Of 12 crystals that contain silicon, which reaches an effective hole mass of 2.62 mₑ, within 0.10 mₑ? Calculations with PBE in GPAW 26.7.0 answer this, one candidate at a time.

For each candidate, the minimum direct gap from earlier calculations is:

| candidate | minimum direct gap (eV) |
|---|---|
| Si5Sn3 (P-43m) | 0.66 |
| TiSi2O6 (C2) | 4.22 |
| Sc2Si2O7 (C2/m) | 4.49 |
| Si5Ge3 (C2/c) | 0.73 |
| SiGeC14 (Imm2) | 1.53 |
| SiP2O7 (P6_3/m) | 5.71 |
| SiGe3O8 (P2/m) | 1.77 |
| Si9Ge5 (Cm) | 0.94 |
| SiC3O8 (P3m1) | 2.12 |
| Ge2SiN4 (R3m) | 1.91 |
| Si3SnO8 (P2/m) | 2.75 |
| Si7Ge3 (Imm2) | 0.86 |

Earlier results for crystals that contain silicon show that a larger minimum direct gap mostly goes with a larger effective hole mass. This guides the choice of candidates.

First candidate: SiGe3O8. Its effective hole mass comes out as 1.35 mₑ. The result lies below the target, so TiSi2O6 is tried next, as its minimum direct gap is larger (4.22 eV). It gives 2.68 mₑ. That is close enough to the target, and this crystal is the one looked for.